This search looks for the strain along [001] under uniaxial stress that brings the effective electron mass of SrTi2PbO6 (Imm2) to 0.985 mₑ within 0.008 mₑ. All runs use PBE+U in SIESTA. Before these calculations, all structures were relaxed with PBE. Only the settings -1.5, 0, +1.5 and +3 % were available for the runs.

Starting at 0 %, the calculation gives 0.867 mₑ. The result lies below the target. To find out which way to move, the next run is made at +1.5 %, which gives 0.914 mₑ. A straight line through the last two runs reaches the target at about +3.8 %. The nearest available setting is +3 %, which gives 0.983 mₑ. This is within the tolerance, and the search ends after three runs.